## Choosing among crystals that contain antimony by volume per atom

Using VASP 6.6.1 with PBE+D3(BJ), we calculate the volume per atom of 10 crystals that contain antimony, one at a time, looking for a value of 32.2 Å³ within 0.4 Å³.

The table below lists the mean atomic mass of each candidate, which is already known.

```
candidate	mean atomic mass (u)
LiSbBr2F2 (P4mm)	54.4
ScSbTe3 (R3m)	109.9
InSb3Te4Se2 (R3m)	114.8
Sc2SbAsTe2Se4 (Pm)	85.8
BiSbTe3 (R-3m)	142.7
Al2SbAs (Pca2_1)	62.7
B2SbN (Cmm2)	39.3
In3Sb3SeS8 (Cm)	69.7
Al4Sb3As (P-43m)	68.5
TaMoSb2Cl2 (P-6m2)	98.6
```

Among crystals that contain antimony, a higher mean atomic mass has mostly gone with a larger volume per atom in earlier results. This helps us decide which candidate to try. For B2SbN, the first candidate, the calculated volume per atom is 14.9 Å³. To bring the value up, we pick a crystal with a higher mean atomic mass: BiSbTe3, at 142.7 u. This gives 32.5 Å³. This crystal meets the requirement, so no further candidates need to be checked.